Calculations with r2SCAN in VASP 6.6.1 were used to find, among 8 crystals that contain oxygen, one whose elastic constant C44 is 71.62 GPa, within 2.00 GPa. One candidate was calculated at a time. For each candidate the formation energy was known beforehand from earlier calculations, as shown in the following table.

| candidate | structure | formation energy (eV/atom) |
|---|---|---|
| CaTiO3 | cubic perovskite | -3.4257 |
| Sc3InO | Pm-3m | -1.6365 |
| WO3 | P4/nmm | -2.2570 |
| BaTiO3 | cubic perovskite | -3.4506 |
| ZrSiO4 | I4_1/amd | -3.4703 |
| TaPbNO2 | P4/mmm | -1.7636 |
| Ba3SnO | Pm-3m | -1.6428 |
| Zr2SiGeO8 | I-4m2 | -3.1414 |

Among crystals that contain oxygen, earlier results indicate that the elastic constant C44 is mostly lower where the formation energy is higher. This served as a guide in the search.

The search was started with BaTiO3, which gave 134.40 GPa. To bring the result down, TaPbNO2 was taken next, as its formation energy of -1.7636 eV/atom is higher. It gave 106.11 GPa. Too high a result was obtained, and the next candidate, Sc3InO, was picked for its higher formation energy of -1.6365 eV/atom. Its result is 70.87 GPa. This agrees with the target of 71.62 GPa within the tolerance, and the search was concluded with this crystal. In total, three runs were made.